## The biaxial strain in the (0001) plane required for a prescribed band gap in AlGaO3 (R3c)

The aim is to find the biaxial strain in the (0001) plane at which the band gap of AlGaO3 (R3c) equals 3.770 eV to within 0.020 eV. I use PBEsol calculations carried out with Quantum ESPRESSO. For this question I was limited to -1.5, -0.75, 0, +0.75 and +1.5 %.

My first run, at 0 %, gives 3.903 eV. This is too high, and a single run does not show which direction to take, so I run a second calculation at +1.5 %. It gives 3.650 eV. Drawing a straight line through the two most recent results, I place the target at about +0.79 %. The calculation at +0.75 %, the closest setting available, yields 3.781 eV. This is close enough to 3.770 eV to meet the tolerance, and I stopped there.